For TaFeSb (half-Heusler), the share of Sb replaced by Bi is sought at which the density equals 12.2 g/cm³, with a tolerance of 0.1 g/cm³. The values are obtained from calculations with PBEsol in VASP 6.6.1. The set of permitted settings comprises 0, 25, 50, 75 and 100 % and nothing beyond these.

The starting point is 100 %, which gives 13.7 g/cm³. The search began at the edge of the range of settings, where the computed value proved too high. All remaining candidates lie on a single side, and among them 50 % is examined next, with a result of 12.7 g/cm³. A linear estimate based on the last two results places the target near 25 %. The run is therefore made at 25 %, the closest available setting, and yields 12.2 g/cm³. The value falls within the accepted tolerance, which brings the search to an end after three runs.